### Searching crystals that contain manganese for a target mean nearest-neighbour distance

Among 8 crystals that contain manganese, the question is which has a mean nearest-neighbour distance of 1.9378 Å, within 0.0050 Å. To answer it, candidates are calculated in turn with vdW-DF in SIESTA 5.4.2.

The following table gives the known mean atomic mass of every candidate.

```json
[
  {"candidate": "Li2TaMn3O8 (C2/m)", "mean atomic mass (u)": 34.8},
  {"candidate": "Li2Mn3SbO8 (C2/m)", "mean atomic mass (u)": 30.6},
  {"candidate": "Li2NbMn3O8 (C2/m)", "mean atomic mass (u)": 28.5},
  {"candidate": "Mn2Cr2C (P4/mmm)", "mean atomic mass (u)": 45.2},
  {"candidate": "Mn2BiSbO6 (Cm)", "mean atomic mass (u)": 53.7},
  {"candidate": "V2Mn2O7 (C2/m)", "mean atomic mass (u)": 29.4},
  {"candidate": "Li2VMn3O8 (C2/m)", "mean atomic mass (u)": 25.5},
  {"candidate": "MnZn3 (P6_3/mmc)", "mean atomic mass (u)": 62.8}
]
```

To choose among the candidates, we use what earlier results for crystals that contain manganese show: a higher mean atomic mass mostly comes with a larger mean nearest-neighbour distance.

1. First calculated is Li2NbMn3O8, and the result is 1.9506 Å.
2. Because this is too high, we try Li2VMn3O8, which has a lower mean atomic mass (25.5 u), and obtain 1.9344 Å.

The search ends with this crystal, after two runs.